A work function of 5.21 eV, within 0.03 eV, is to be found among 9 films that contain selenium. Calculations with LDA in SIESTA 5.4.2 are carried out for one candidate at a time. From earlier calculations, the mean nearest-neighbour distance is known for each of the candidates. The table below gives these values.

| candidate | crystal structure | film | mean nearest-neighbour distance (Å) |
|---|---|---|---|
| Cr3Te2Se(10-10) | – | 10 Å, Se at the surface | 2.6985 |
| InSe(010) | Pnnm | 11.1 Å | 2.7358 |
| Cu2GeSe3(010) | Imm2 | 17.8 Å | 2.3544 |
| Co3TeSe3(001) | – | 11 Å, Te at the surface | 2.3126 |
| Co3Se3S(001) | – | 11 Å, S at the surface | 2.2135 |
| Ir2SeO3(100) | – | 9 Å, Se at the surface | 2.0065 |
| Ru2SeO3(100) | – | 9 Å, Se at the surface | 1.9947 |
| Pb2TeSe(11-20) | R-3m | 6.7 Å | 3.0278 |
| Co3Se4(001) | – | 11 Å, Se at the surface | 2.2781 |

In earlier results for films that contain selenium, the work function mostly falls as the mean nearest-neighbour distance rises, a larger mean nearest-neighbour distance going with a smaller work function. This trend guides the selection. The first candidate is Ir2SeO3(100), for which a work function of 5.34 eV is obtained. The value is too high. The next candidate is therefore Co3Se3S(001), whose mean nearest-neighbour distance is larger, at 2.2135 Å, and for which 5.34 eV is obtained. This result is too high, so a crystal with a larger mean nearest-neighbour distance is taken next: Cu2GeSe3(010), with a mean nearest-neighbour distance of 2.3544 Å. It gives 4.94 eV. A linear estimate from the last two results puts the target at a mean nearest-neighbour distance of about 2.2593 Å. The closest remaining candidate is Co3Se4(001) (2.2781 Å), for which 5.21 eV is obtained. The target of 5.21 eV is met within the tolerance, and the search among the crystals ends here.